At which strain along [001] under uniaxial stress does the volume per atom of Ba2SnO4 (I4/mmm) reach 16.20 Å³, within 0.01 Å³? This was determined with PBEsol calculations in VASP 6.6.1. Only the settings -0.8, 0, +0.8 and +1.6 % were accessible in the calculations.

At 0 %, the initial value is 16.22 Å³.

Because stretching a crystal usually gives it more volume, a result that is too high points to −0.8 % as the next setting. That run gives 16.16 Å³.

Between the adjacent settings −0.8 % and 0 % the results enclose 16.20 Å³ without either lying within the tolerance. A linear estimate between them gives about −0.27 %. The closest of the computed results is 16.22 Å³, obtained for 0 %.